The question is which of 10 crystals of space group P2_1/c has a formation energy of -3.09 eV/atom, within 0.10 eV/atom. The formation energy is calculated for one candidate at a time with r2SCAN in VASP 6.6.1.

For each candidate we already have the mean nearest-neighbour distance from earlier calculations:

| candidate | mean nearest-neighbour distance (Å) |
|---|---|
| TaFeO4 | 1.98 |
| ZnNiS4 | 2.17 |
| ZrSiO4 | 1.82 |
| RuP4 | 2.21 |
| BaPbS2 | 2.85 |
| CaMg2WO6 | 1.97 |
| Ca3WO6 | 2.04 |
| HfSe2 | 2.66 |
| ZrO2 | 2.09 |
| LiBO2 | 1.49 |

Earlier results show that, for crystals of space group P2_1/c, those with a larger mean nearest-neighbour distance mostly have a higher formation energy. The choice of candidates follows this. I started with BaPbS2, whose formation energy comes out as -1.56 eV/atom. Since the result is too high, I moved to a crystal with a smaller mean nearest-neighbour distance, namely RuP4 (2.21 Å), which gives -0.52 eV/atom. RuP4 does not follow the rule of thumb: its result is further from the target. So other factors besides the mean nearest-neighbour distance play a role. Since the result is too high, I moved to a crystal with a smaller mean nearest-neighbour distance, namely ZrSiO4 (1.82 Å), which gives -3.18 eV/atom. So this is the one, and the search ends after three runs.